### The strain along [001] under uniaxial stress at which ScTaO4 (P2/c) reaches a target band gap

We want to find the strain along [001] under uniaxial stress at which the band gap of ScTaO4 (P2/c) reaches 6.864 eV, within 0.010 eV. We answer this with calculations using GLLB-SC in GPAW 26.7.0. Before these calculations, the structures had been relaxed with a different method, r2SCAN. Only the following settings are possible for the runs: -1.5, 0, +1.5 and +3 %.

The first result, at 0 %, is 6.938 eV.

The result is too high. One run is not enough to show the direction. So we also run at +3 %, which gives 6.709 eV.

The last two runs give a linear estimate of about +1.0 %. The nearest available setting is +1.5 %. It gives 6.868 eV.

This is within the tolerance, and the search is finished.